Determination of the pressure at which TaNbAl6 (C2/m) attains a target mean nearest-neighbour distance

Calculations with MACE-MPA-0 in MACE 0.3.16 were used to find the pressure that brings the mean nearest-neighbour distance of TaNbAl6 (C2/m) to 2.657 Å within 0.002 Å. Within this data set, the setting takes the values 0, 2, 4 and 8 GPa only.

A first run was made at 0 GPa. It gives 2.668 Å.

The value obtained so far is too high, and pressure usually brings the atoms closer together. The search therefore moved to 2 GPa, where the result is 2.658 Å.

With this result inside the tolerance, the search is complete. It required two runs.